Objective: one of 10 films that contain gallium with an ionisation energy of 5.281 eV, to within 0.020 eV. Method: PBE in SIESTA 5.4.2, one candidate per run. Crystal structures were relaxed beforehand with PBEsol.

The band gap of the candidates, known from previous calculations, is listed below.

| candidate | crystal structure | film | band gap (eV) |
|---|---|---|---|
| Ga2InP3(010) | Imm2 | 17.7 Å | 0.864 |
| Al2Ga2GeO8(001) | C2/m | 15.2 Å | 1.425 |
| Ga2Se3(010) | Cc | 11.7 Å | 1.372 |
| Al2Ga3As2P3(100) | Imm2 | 5.9 Å | 0.281 |
| Ga4InAs2P3(11-20) | R3m | 7.9 Å | 1.195 |
| GaInAs2(11-20) | P3m1 | 6.2 Å | 0.876 |
| Sc2GaInO6(10-10) | P-3m1 | 11.7 Å | 2.055 |
| AlGaIn2As4(010) | Cm | 4.2 Å | 1.712 |
| Ga3SbAs2(100) | Imm2 | 6.2 Å | 0.153 |
| Ga2SbAs(11-20) | R3m | 4.2 Å | 1.344 |

Previous results for films that contain gallium establish a tendency for the ionisation energy to be higher where the band gap is larger. The search makes use of this.

Starting with GaInAs2(11-20), the ionisation energy is 5.115 eV. The last value lies below the target. Moving to a larger band gap, Ga4InAs2P3(11-20) (1.195 eV) is calculated, and 5.102 eV is obtained. For Ga4InAs2P3(11-20), the deviation from the target increased against expectation. Band gap alone does not determine the outcome. Since the result was too low, the next candidate was chosen with a larger band gap. This was Al2Ga2GeO8(001) (1.425 eV), which gave 6.652 eV. The last two points, taken as linear, give a band gap of about 1.222 eV for the target. The nearest remaining candidate, Ga2SbAs(11-20) with 1.344 eV, gives 4.872 eV. The value falls short of the target. Ga2Se3(010), whose band gap is larger at 1.372 eV, is calculated next. It gives 5.283 eV. With this result, the crystal matching the target of 5.281 eV is found.